At which biaxial strain in the (001) plane does the mean nearest-neighbour distance of ZrPtSi2 (Pmn2_1) come to 2.5099 Å? We accept results within 0.0040 Å. The calculations use LDA in SIESTA. The runs are limited to -3, -1.5, 0, +1.5 and +3 %.

We begin with a run at 0 %. It gives 2.5606 Å. The result was too high, so the setting had to change. From physics, stretching a crystal usually moves its atoms apart. This points to −1.5 %, which gave 2.5359 Å. We draw a straight line through the last two results. It meets the target at about −3.1 %. So we run at −3 %, the closest available setting, and get 2.5091 Å. This is within the tolerance of the target, so the search ends.